### Share of Ge replaced by Si needed for a given lattice parameter c in ZnGeCS (P3m1)

This search varies the share of Ge replaced by Si for ZnGeCS (P3m1). The target is a lattice parameter c of 5.93 Å, give or take 0.01 Å. The calculations use PBEsol in VASP 6.6.1. We can run at 0, 33.3, 66.7 and 100 %. No other settings are possible.

We start at 0 %. The result is 5.99 Å. The first run sat at the edge of the available settings. Its value came out too high. All remaining candidates lie on one side, and 33.3 % is next. It yields 5.96 Å.

A linear estimate from the last two runs points to about 67 %. We run at 66.7 %, the closest setting available. The result is 5.93 Å. This is within the tolerance of the target, 5.93 Å. The search ends here, after three runs.